Calculations with VASP 6.6.1, using PBEsol, are performed candidate by candidate in order to find which of 11 crystals of space group Cmc2_1 has a minimum optical phonon frequency of 34 cm⁻¹, within 7 cm⁻¹. The bulk modulus of every candidate is already known from previous calculations. The values are as follows.

| candidate | bulk modulus (GPa) |
|---|---|
| RbKS3 | 17.6 |
| Sc2AlN3 | 170.0 |
| Cs2S3 | 13.1 |
| Si2N2O | 125.6 |
| Cs2Se3 | 12.3 |
| BaCa2As2 | 39.1 |
| Si2P2O | 35.4 |
| B3P2N | 204.1 |
| Al3PN2 | 151.5 |
| Si2As2O | 32.0 |
| Li2S3 | 28.5 |

Earlier results for crystals of space group Cmc2_1 show that those with a higher bulk modulus mostly have a higher minimum optical phonon frequency, and this guides the choice of candidate.

For Li2S3, the first crystal calculated, the minimum optical phonon frequency is 63 cm⁻¹.

This is too high, so a crystal with a lower bulk modulus is taken next: Cs2Se3, whose bulk modulus is 12.3 GPa. It gives 24 cm⁻¹.

Joining the last two results by a straight line suggests a bulk modulus near 16.5 GPa. Among those left, RbKS3 (17.6 GPa) is the nearest and gives 52 cm⁻¹.

Being too high, the result points towards a lower bulk modulus. The choice falls on Cs2S3 (13.1 GPa), which gives 31 cm⁻¹.

This is the crystal that was looked for, and no further candidates need be examined.